My question here is simple: what strain along [0001] under uniaxial stress brings the mean nearest-neighbour distance of Al2In3P5 (R3m) to 2.448 Å, give or take 0.001 Å? To find out, I ran PBEsol calculations in VASP. The settings available to me were limited to 0, +0.8, +1.6 and +2.4 %.

I started at 0 % and got 2.443 Å. So far the value was too low. It is well established that stretching a crystal usually moves its atoms apart, so the next setting to try was +1.6 %, and it gave 2.453 Å. A straight line through the last two runs reaches the target at about +0.80 %. The nearest setting available is +0.8 %, and it gives 2.448 Å. That is close enough to the target of 2.448 Å, so the search ends after three runs.

Laid out in one place, and in the order in which they were made, the runs look like this.

| strain (%) | mean nearest-neighbour distance (Å) |
|---|---|
| 0 | 2.443 |
| 1.6 | 2.453 |
| 0.8 | 2.448 |